At which pressure does the density of MgS (rock salt) come to 2.726 g/cm³, within 0.010 g/cm³? Calculations with PBEsol in SIESTA 5.4.2 are used to answer this. Calculations are available only at the following settings: 0, 2.5, 5 and 10 GPa.

Starting at 0 GPa, the calculation returns 2.638 g/cm³.

It is known that pressure raises the density. As the value was too low, the search moved to 2.5 GPa, and the result was 2.723 g/cm³.

The deviation from the target is within the tolerance. The search therefore ends.